## A target volume per atom in crystals that contain bromine

Which of these 10 crystals that contain bromine has a volume per atom of 38.138 Å³, within 0.800 Å³? We'll check them one by one, using r2SCAN+rVV10 in the unnamed code.

Here's the mean atomic mass of each candidate. That part is known already.

| candidate | structure | mean atomic mass (u) |
|---|---|---|
| SrSnBr4 | P4/nmm | 87.7 |
| ZrCdBr2O2 | P4mm | 65.9 |
| Cd2AsBr | P3m1 | 94.9 |
| Na3LiAgBr2Cl3 | Imm2 | 45.0 |
| BiBr3 | P2_1/c | 112.2 |
| Ti2BrN2Cl | Pmm2 | 39.9 |
| GeSnI2Br2 | P2/m | 100.8 |
| ScPbAsBr2 | P-6m2 | 97.4 |
| ScPbSbBr2 | P-6m2 | 106.7 |
| PbBr2 | R-3m | 122.3 |

Earlier results on crystals that contain bromine tell us something. Mean atomic masses and volumes per atom mostly rise together there. A higher mean atomic mass points to a larger volume per atom. That guides the search. Start with SrSnBr4. It comes out at 31.091 Å³. That's below the target. We go for a higher mean atomic mass: ScPbSbBr2, with 106.7 u. Result: 43.572 Å³. Draw a straight line through the last two results. Target at a mean atomic mass of about 98.4 u. So we take ScPbAsBr2, whose mean atomic mass is 97.4 u. That gives 38.200 Å³. That is close enough to 38.138 Å³. We are done after three runs.